We look for the biaxial strain in the (0001) plane at which MoS2 (P6_3/mmc) has a band gap of 1.853 eV, within 0.060 eV, and run PBE0 calculations in PySCF to find it. A prior relaxation with PBE+D3(BJ) provides the crystal structures for these calculations. The data set contains runs at -1.5, 0, +1.5 and +3 % only.

The search begins at -1.5 %, which gives 2.090 eV. A value that is too high at the outermost setting leaves only one direction open. The search therefore tries 0 % next and obtains 2.049 eV. The direction is right but the step is too small. A run further on, at +1.5 %, gives 1.960 eV. From a linear estimate through the last two points, the target lies near +3.3 %. We take +3 %, the nearest setting, and get 1.658 eV. No setting meets the target. The results at +1.5 % and +3 %, two neighbouring settings, bracket 1.853 eV, but neither lies within the tolerance. The closest is +1.5 %, with 1.960 eV, and a straight line between the two results reaches the target at about +2.0 %.